Target: a surface energy of 0.19 J/m², within 0.02 J/m². Candidates: 10 films that contain antimony. Each is calculated in turn with PBEsol in VASP. Mean nearest-neighbour distance for each candidate, from earlier calculations:

```
candidate	crystal structure	film	mean nearest-neighbour distance (Å)
Al5SbAs2P2(010)	Imm2	4.0 Å	2.38
In2SbAs(11-20)	R3m	6.7 Å	2.68
Ga3InSbAs3(010)	Cm	8.3 Å	2.49
LuNiSb(110)	half-Heusler	4.4 Å	2.51
Al4SbAs2P(11-20)	R3m	10.2 Å	2.44
Sb2TeSeS(010)	P2_1/m	4.1 Å	2.55
GaAlSb2(010)	Pmc2_1	15.0 Å	2.64
Al2GaInSb2P2(010)	Cm	10.4 Å	2.46
Sn2Sb2Te5(010)	Cm	6.2 Å	2.84
BiSb3(11-20)	R3m	6.6 Å	2.82
```

For films that contain antimony, earlier results indicate that the surface energy is mostly lower where the mean nearest-neighbour distance is larger. The search uses this to decide which candidate to try.

The search starts with Al5SbAs2P2(010). The result is 0.67 J/m². Too high. Next is a crystal with a larger mean nearest-neighbour distance, GaAlSb2(010) at 2.64 Å. Result: 0.55 J/m². The result is above the target. BiSb3(11-20) has a larger mean nearest-neighbour distance (2.82 Å) and is tried next. It gives 0.50 J/m². That is too high. So the next candidate has a larger mean nearest-neighbour distance: Sn2Sb2Te5(010), with 2.84 Å. It gives 0.18 J/m². This is the crystal searched for. The search ends.